Among 10 films that contain tellurium, the one with an ionisation energy of 5.35 eV, within 0.05 eV, is sought. The ionisation energy is calculated for one candidate at a time, with r2SCAN in the unnamed code. Before these calculations, the structures had been relaxed with PBEsol. Values of band gap from earlier calculations are available for all candidates. They are shown here.

| candidate | crystal structure | film | band gap (eV) |
|---|---|---|---|
| GeTe(001) | P4/nmm | 4.4 Å | 0.512 |
| Pb4TeSe2S(110) | P4mm | 12.3 Å | 0.984 |
| Hg5Te2Se2S(11-20) | R3m | 8.8 Å | 0.866 |
| AlAuTe2(11-20) | P3m1 | 4.4 Å | 2.192 |
| Zn2Cd2TeS3(11-20) | P3m1 | 4.0 Å | 3.066 |
| In4Te3O3(010) | Cm | 6.3 Å | 0.968 |
| Sn2Pb3Te4Se(100) | I4mm | 8.9 Å | 0.635 |
| ReMoTe2S2(110) | Imm2 | 10.1 Å | 0.184 |
| Pb3TeSeS(11-20) | P3m1 | 8.7 Å | 1.379 |
| ZnHg4Te4Se(11-20) | R3m | 6.7 Å | 1.135 |

Earlier results are available for films that contain tellurium. They show that those with a larger band gap mostly have a higher ionisation energy, and the candidates are chosen accordingly.

First, In4Te3O3(010) is calculated. The result is 5.68 eV. The value is too high. The next candidate, GeTe(001), has a smaller band gap (0.512 eV). For it, 4.42 eV is obtained. A straight line through the last two results puts the target at a band gap of about 0.849 eV. Of the crystals left, Hg5Te2Se2S(11-20) comes nearest, with 0.866 eV. It gives 5.33 eV. This crystal is accordingly the one looked for, and no further crystals are examined.